For Al2CuRh (P4/mmm) we set out to find the biaxial strain in the (001) plane at which its density reaches 6.917 g/cm³, within 0.009 g/cm³, by calculation with PBEsol in VASP. The calculations could only be carried out at -2, -1, 0, +1 and +2 %, so the answer has to be read from these settings.

Our starting point was 0 %, where the calculation gave 7.010 g/cm³.

Since stretching a crystal usually lowers its density, and the value found so far was too high, the search shifted to +2 %, where the result was 6.914 g/cm³.

This lies within the tolerance, so the search ended here after two runs.